At which biaxial strain in the (001) plane does the mean nearest-neighbour distance of Ni3Cu5 (Cm) reach 2.5051 Å, within 0.0010 Å? We answer this with calculations using MACE-MPA-0 in MACE 0.3.16. For this question, the runs are limited to 0, +0.75, +1.5 and +2.25 %. Other settings cannot be computed here.

We start at 0 % and get 2.5114 Å. Here is what we know so far: the first run used the end of the range, and its value is too high. The remaining settings all lie on one side of it. Trying +1.5 % next, we get 2.5019 Å. A straight line through the last two runs reaches the target at about +0.99 %. The nearest setting available is +0.75 %, and it gives 2.5087 Å. No setting hits the target of 2.5051 Å. It falls between the results for +0.75 % and +1.5 %, which sit next to each other, yet both miss by more than the tolerance. The nearest result comes from +1.5 %: 2.5019 Å. Drawing a straight line between the two gives an estimate of about +1.15 %.